At which biaxial strain in the (010) plane does Zn2Cd4Te5Se (Pmm2) reach a volume per atom of 31.3 Å³, within 0.1 Å³? I worked this out with Stillinger-Weber calculations in LAMMPS. Keep in mind that the calculations can only be done at 0, +0.8, +1.6 and +2.4 %.

I started at 0 %, which gave 31.0 Å³. With the current value too low, and given that stretching a crystal usually gives it more volume, the sensible next step was +0.8 %. It produced 31.3 Å³. With that, the target of 31.3 Å³ is met within the tolerance, and the search is done.